## Finding the pressure at which CdPbTe2 (I4/mcm) reaches a target mean nearest-neighbour distance

To determine at which pressure the mean nearest-neighbour distance of CdPbTe2 (I4/mcm) comes to 2.989 Å (within 0.003 Å), we performed a series of r2SCAN calculations with VASP. Runs can be carried out only at 0, 1.5, 3 and 4.5 GPa, with no intermediate settings.

The search starts at 0 GPa with a result of 3.030 Å.

With the current value too high, the choice of the next setting follows from the fact that pressure usually brings the atoms closer together. Accordingly, 1.5 GPa is calculated next and yields 3.008 Å.

According to a linear estimate from the last two runs, the target is reached at about 2.8 GPa. At 3 GPa, the closest available setting, we find 2.988 Å.

With this result inside the tolerance, the search stops, having taken three runs in total.

All runs described above are summarised below, listed in the sequence in which they were performed.

<table>
<tr><th>pressure (GPa)</th><th>mean nearest-neighbour distance (Å)</th></tr>
<tr><td>0</td><td>3.030</td></tr>
<tr><td>1.5</td><td>3.008</td></tr>
<tr><td>3</td><td>2.988</td></tr>
</table>